Here 12 crystals of space group P-3m1 are screened for a maximum zone-centre phonon frequency without LO shift of 423.0 cm⁻¹, within 6.0 cm⁻¹. The maximum zone-centre phonon frequency without LO shift of each candidate is computed separately with PET-OMat-S in UPET 0.3.1.

The table below lists the bulk modulus for each candidate. The values come from earlier calculations.

| candidate | bulk modulus (GPa) |
|---|---|
| ZnFeTe2 | 64 |
| TiCrSb2 | 77 |
| Sr3SeS2 | 45 |
| Co6Ir | 182 |
| HfRuN2 | 233 |
| AlCo2Ge2 | 141 |
| CoRu2Si6 | 163 |
| Al6Co2RhIr3 | 202 |
| Ni7RuSi4 | 212 |
| MgCd2Se2S | 66 |
| Co3Ni2Ir | 219 |
| AlAgTe2 | 54 |

Earlier results for crystals of space group P-3m1 point to a relation between bulk modulus and maximum zone-centre phonon frequency without LO shift. A higher bulk modulus mostly comes with a higher maximum zone-centre phonon frequency without LO shift. The search is guided by this relation. The first candidate is AlCo2Ge2. Its maximum zone-centre phonon frequency without LO shift comes out as 341.6 cm⁻¹. A result that is too low calls for a higher bulk modulus. The candidate Co3Ni2Ir has 219 GPa. It yields 261.8 cm⁻¹. The rule of thumb fails for Co3Ni2Ir, whose result moved away from the target. The bulk modulus does not determine everything. Since the result is too low, HfRuN2 is chosen next for its higher bulk modulus of 233 GPa. It yields 426.6 cm⁻¹. This value is within the tolerance. The search thus ends after three runs with this crystal.